Share of Ge replaced by Sb required for a given lattice parameter c of SiGe2 (I-4m2)

For SiGe2 (I-4m2), the share of Ge replaced by Sb is varied until the lattice parameter c equals 17.1254 Å within 0.0600 Å. Each run uses PBEsol in GPAW. The available settings are restricted to 0, 5, 12.5 and 25 %.

At 5 %, the first calculation yields 16.8765 Å. Below target. To find the direction, the next run is made at 0 %, which gives 16.7686 Å. Fitting a straight line to the last two results puts the target near 16.5 %. The run is made at 12.5 %, the nearest available setting, and gives 16.9933 Å. By a linear estimate through the last two points, the target lies at about 19.8 %. The next run uses 25 % and yields 17.3175 Å. No available setting meets the target. The neighbouring settings 12.5 % and 25 % give results on either side of 17.1254 Å, both outside the tolerance. Closest is 12.5 %, with 16.9933 Å. Linear interpolation between the two places the target at about 17.6 %.